Finding the share of N replaced by C at which Zr3HfN4 (I4/mmm) reaches a target density of states near the Fermi level

This search varies the share of N replaced by C for Zr3HfN4 (I4/mmm) until its density of states near the Fermi level comes within 0.01 states/eV per atom of 0.20 states/eV per atom. Each run uses PBE in VASP. Runs are possible only at 0, 37.5, 50, 75 and 100 %.

We start at 50 % and get 0.24 states/eV per atom. The value lies above the target, and a single point gives no direction. We therefore try 100 % and get 0.16 states/eV per atom.

A straight line through the last two results puts the target at roughly 75 %. At 75 %, the nearest setting available, the value is 0.20 states/eV per atom. That is within the tolerance. The search ends after three runs.